Search over pressure for the minimum direct gap of MgO (rock salt)

The aim was a minimum direct gap of 4.828 eV for MgO (rock salt), with a tolerance of 0.030 eV, reached by varying the pressure. All runs were done in SIESTA at the PW91 level. Runs were available for 0, 3, 6 and 9 GPa, and only for these.

At 0 GPa, the starting point, the result was 4.283 eV. With the first run at the end of the range and its value too low, only one direction was left to search. The run at 3 GPa followed and returned 4.472 eV. From the last two runs, a linear estimate placed the target near 8.7 GPa. Since 9 GPa was the closest available setting, it was used, giving 4.812 eV. This lay close enough to 4.828 eV, and the search was ended after three runs.